We want the biaxial strain in the (0001) plane at which ScZnInO4 (R3m) has a density of 5.36 g/cm³, give or take 0.01 g/cm³. To find it we run PBEsol calculations with Quantum ESPRESSO. We're limited here, because the only settings available for a run are 0, +1, +2 and +3 %.

First we try +3 %. That gives 5.31 g/cm³. The value so far is too low, and since stretching a crystal usually lowers its density, the next setting to try is +2 %, which gives 5.36 g/cm³. That is within the tolerance of the target, so the search stops here.